### Selecting one of the crystals of three elements by its longitudinal speed of sound

A longitudinal speed of sound of 6.56 km/s, within 0.20 km/s, is sought among 10 crystals of three elements. Candidates are calculated one after another with PBEsol in VASP 6.6.1. Earlier calculations give the volume per atom of each candidate. The table below lists them.

\begin{tabular}{lr}
\hline
candidate & volume per atom (Å³) \\
\hline
PNO (I2\_12\_12\_1) & 12.61 \\
TiVC2 (P-4m2) & 11.93 \\
Fe2Ni3Pt (P4/mmm) & 11.59 \\
In2Ni3Sb (P6/mmm) & 16.76 \\
Cs3RbH4 (Pm-3m) & 29.74 \\
TiAlAg (I4mm) & 15.93 \\
Cd3Se2S (I-4m2) & 27.05 \\
Li6H5F (C2/m) & 7.95 \\
Mg3HgSe4 (P-43m) & 26.80 \\
Ti2WSi2 (P4/mbm) & 14.43 \\
\hline
\end{tabular}

Among crystals of three elements, a larger volume per atom mostly goes with a lower longitudinal speed of sound, according to earlier results. The search made use of this.

1. The first calculation, for TiAlAg, gives 5.69 km/s.
2. This falls short of the target. PNO is chosen next, since its volume per atom of 12.61 Å³ is smaller. The result is 6.69 km/s.

This crystal is therefore the one sought.